We want to find the strain along the line at right angles to a shortest lattice vector under uniaxial stress at which ReMoSe4 (single layer) has a work function of 4.44 eV, give or take 0.01 eV. To find it, we run PBEsol in VASP 6.6.1. Before these calculations, the crystal structures had already been relaxed with PBE. We can only run the calculation at a fixed set of settings, namely -1.6, -0.8, 0, +0.8 and +1.6 %.

The first run, at 0 %, gives 4.37 eV. That's too low, but one run doesn't tell us which way to go, so we try -0.8 % next. It gives 4.35 eV.

Wrong direction. So we switch to the other side and try +0.8 %, which gives 4.41 eV. A linear estimate from the last two points puts the target near +1.60 %. So we go to +1.6 %, the closest available setting, and get 4.44 eV. This result is within the tolerance, which ends the search.